Determination of the strain along [100] under uniaxial stress at which Si5GeN8 (Pm) attains a target uniaxial stress

The question addressed here was at which strain along [100] under uniaxial stress the uniaxial stress of Si5GeN8 (Pm) would equal 8.67 GPa to within 0.80 GPa. It was answered with PBEsol calculations in GPAW. The grid of settings comprised -3, -1.5, +1.5 and +3 % only.

At -3 %, the initial calculation yielded -7.81 GPa. Because more stretching needs more tensile stress, and the result up to that point was too low, +1.5 % was chosen next. It gave 3.99 GPa. According to a linear estimate based on the last two runs, the target lay at about +3.3 %. The next run was therefore made at +3 %, giving 8.22 GPa. With this result inside the tolerance, the search ended.